Picking out one of the crystals that contain tin by its density of states near the Fermi level

Here 13 crystals that contain tin are screened for a density of states near the Fermi level of 0.06 states/eV per atom, with a tolerance of 0.01 states/eV per atom, by calculating one candidate after the other with GFN1-xTB in tblite 0.8.0. For each candidate, the volume per atom is known from previous calculations and is shown below.

<table>
<tr><th>candidate</th><th>structure</th><th>volume per atom (Å³)</th></tr>
<tr><td>Ge7Sn</td><td>P-43m</td><td>25.2</td></tr>
<tr><td>Ge4SnC3</td><td>P3m1</td><td>16.0</td></tr>
<tr><td>Ge7Sn</td><td>Cm</td><td>25.2</td></tr>
<tr><td>Ge9Sn</td><td>R3m</td><td>25.1</td></tr>
<tr><td>Si4Ge2SnC3</td><td>I-4m2</td><td>15.6</td></tr>
<tr><td>Ge7Sn</td><td>Pmm2</td><td>25.2</td></tr>
<tr><td>SnC7</td><td>P3m1</td><td>7.5</td></tr>
<tr><td>Ge6SnC</td><td>P3m1</td><td>21.8</td></tr>
<tr><td>Ge7Sn</td><td>R3</td><td>22.7</td></tr>
<tr><td>Si6SnC</td><td>R3m</td><td>19.8</td></tr>
<tr><td>Si6SnC3</td><td>Cm</td><td>14.3</td></tr>
<tr><td>Si3Ge3SnC</td><td>Pm</td><td>20.2</td></tr>
<tr><td>Si3Ge3SnC</td><td>Cm</td><td>20.3</td></tr>
</table>

Earlier results for crystals that contain tin show that those with a larger volume per atom mostly have a lower density of states near the Fermi level, which helps guide the choice of the next candidate.

First up is Si4Ge2SnC3, with a result of 0.10 states/eV per atom. Being too high, this calls for a candidate with a volume per atom that is larger. Ge4SnC3, at 16.0 Å³, gives 0.13 states/eV per atom. For Ge4SnC3 the value went the wrong way despite the rule of thumb, which shows that the volume per atom alone does not decide the outcome. Even so, the search goes on. Being too high, this calls for a candidate with a volume per atom that is larger. Si6SnC, at 19.8 Å³, gives 0.27 states/eV per atom. The result for Si6SnC moved away from the target, against the rule of thumb, so the volume per atom is evidently not all that matters. The search continues regardless. As the result lies above the target, the search continues with Ge7Sn (P-43m), where the volume per atom is larger at 25.2 Å³, and obtains 0.04 states/eV per atom. Following a linear estimate based on the last two results, a volume per atom near 24.7 Å³ should hit the target. Among the candidates left, Ge9Sn (25.1 Å³) is nearest and gives 0.05 states/eV per atom. This crystal fits the requirement, so no further candidates need to be checked.